### Finding a wanted volume per atom among crystals of space group Pmmn that contain nickel

The aim is to find, among 14 crystals of space group Pmmn that contain nickel, one with a volume per atom of 10.9 Å³ ± 0.1 Å³. Candidates are calculated one by one with PBEsol in VASP 6.6.1. We already have the mean atomic mass for every candidate, as follows.

<table>
<tr><th>candidate</th><th>mean atomic mass (u)</th></tr>
<tr><td>NiCu</td><td>61.12</td></tr>
<tr><td>Ni3Sb</td><td>74.46</td></tr>
<tr><td>VNi4Mo</td><td>63.61</td></tr>
<tr><td>Ni3Mo</td><td>68.01</td></tr>
<tr><td>AlNi</td><td>42.84</td></tr>
<tr><td>Ni3Ru</td><td>69.29</td></tr>
<tr><td>NbNi3</td><td>67.25</td></tr>
<tr><td>TaVNi4</td><td>77.78</td></tr>
<tr><td>NiPt</td><td>126.89</td></tr>
<tr><td>NiAg5Sn2</td><td>104.43</td></tr>
<tr><td>AlNi3</td><td>50.77</td></tr>
<tr><td>CoNiSi4</td><td>38.33</td></tr>
<tr><td>HfVNi4</td><td>77.37</td></tr>
<tr><td>Ni3Pd</td><td>70.62</td></tr>
</table>

Among crystals of space group Pmmn that contain nickel, earlier results link a higher mean atomic mass to a larger volume per atom in most cases. We use this to choose.

HfVNi4 is calculated first. The volume per atom is 12.4 Å³. This is too high. A crystal with a lower mean atomic mass is next: NiCu, with 61.12 u. It gives 10.8 Å³. This crystal is the one that was looked for.